## Candidate search for a given band gap among crystals that contain magnesium

Which of 9 crystals that contain magnesium has a band gap of 3.96 eV, within 0.10 eV? The band gap is calculated with r2SCAN in VASP 6.6.1 for one candidate at a time. The mean atomic mass of each candidate is already known:

| candidate | structure | mean atomic mass (u) |
|---|---|---|
| Mg3ZnS4 | C2/m | 33.32 |
| SrMg3O4 | Pm-3m | 28.07 |
| MgPbSe2 | R-3m | 97.36 |
| MgGa2SiAs4 | I-4 | 61.44 |
| Mg2Cd2Te3Se | Cm | 91.90 |
| Mg3ZnO4 | R-3m | 25.29 |
| Mg3Au | P6_3/mmc | 67.47 |
| MgZnCd2Se4 | Imm2 | 78.80 |
| MgSiP2O8 | Amm2 | 20.19 |

Earlier results for crystals that contain magnesium show that those with a higher mean atomic mass mostly have a smaller band gap. This guides the choice of candidates.

Starting with MgSiP2O8, the calculation gives 4.35 eV. A candidate with a higher mean atomic mass should bring the value down. The next one is SrMg3O4, whose mean atomic mass is 28.07 u, and it gives 2.83 eV. From a straight line through the last two points, the target corresponds to a mean atomic mass of about 22.21 u. Mg3ZnO4, at 25.29 u, comes nearest among those left and yields 4.11 eV. Outcome: no match. Expected mean atomic mass: 25.29 u to 28.07 u, based on results to date and the rule guiding the search. Untried candidates in this interval: none. Closest: Mg3ZnO4, at 4.11 eV. Total: three runs.